### Screening crystals that contain hafnium for a given transverse speed of sound

Among 11 crystals that contain hafnium, the search looks for a transverse speed of sound of 2.39 km/s, allowing 0.10 km/s. Each candidate is calculated separately with PBEsol in VASP. Previous calculations provide the following volume per atom for the candidates.

| candidate | volume per atom (Å³) |
|---|---|
| CaHfTiPbO6 (Pm) | 13.0 |
| HfNbB4 (Pmmm) | 9.4 |
| Zr2HfC3 (I4/mmm) | 12.6 |
| Hf3Zn (Pmm2) | 19.6 |
| ZrHf3O8 (P2/m) | 12.4 |
| NaLaHf2O6 (P4/mmm) | 13.4 |
| HfCd2 (cubic Laves) | 20.2 |
| Hf3VN4 (P4/mmm) | 10.8 |
| HfAl2Ru3 (P-3m1) | 14.3 |
| SrHfAl2O6 (P4/mmm) | 9.9 |
| HfSi3C4 (Amm2) | 11.7 |

The choice of the next candidate follows a trend from earlier results for crystals that contain hafnium: where the volume per atom is larger, the transverse speed of sound is mostly lower.

The search starts with SrHfAl2O6, which gives 4.51 km/s. This is too high, so the next candidate has a larger volume per atom: Hf3Zn, with 19.6 Å³. It gives 1.77 km/s. The result falls short of the target. Next comes HfAl2Ru3, whose volume per atom is smaller at 14.3 Å³. Result: 3.14 km/s. Total: three runs. Expected volume per atom of the wanted crystal, from the data and the guiding rule: 14.3 Å³ to 19.6 Å³. No untried candidate lies within these bounds, so the search closes here. The closest result was that of Hf3Zn, with 1.77 km/s.